**BaClF (P4/nmm): dependence of the effective hole mass on pressure**

The aim is to find the pressure at which the effective hole mass of BaClF (P4/nmm) equals 1.49 mₑ to within 0.01 mₑ. Calculations were performed with r2SCAN+D4 in VASP. The computed settings are restricted to 0, 1.5, 3 and 4.5 GPa.

The search starts at 3 GPa, with a result of 1.42 mₑ.

As the value is below the target and its dependence on the setting is not yet known, a further run was made at 4.5 GPa, yielding 1.36 mₑ.

Drawing a straight line through the last two points places the target at about 1.2 GPa. The run at 1.5 GPa, the nearest available setting, gives 1.49 mₑ.

This is within the tolerance, and the search ends after three runs.

The following table lists all runs in chronological order.

```
pressure (GPa),hole mass (mₑ)
3,1.42
4.5,1.36
1.5,1.49
```